At which biaxial strain in the (0001) plane does GaInSe2 (P-6m2) reach an effective hole mass of 0.362 mₑ, within 0.006 mₑ? We determine this by GLLB-SC calculations with GPAW. Before these calculations, all structures were relaxed with r2SCAN+D3(BJ). The runs can only be carried out at the following settings: -1.6, -0.8, 0, +0.8 and +1.6 %.

The first run, at 0 %, gives 0.312 mₑ. The value is below the target. A single run does not show the direction, so we try −0.8 % next and obtain 0.336 mₑ.

Drawing a straight line through the last two results, we expect the target near −1.67 %. The closest setting we can use is −1.6 %. It gives 0.361 mₑ. With this, the target of 0.362 mₑ is met within the tolerance, and the search stops.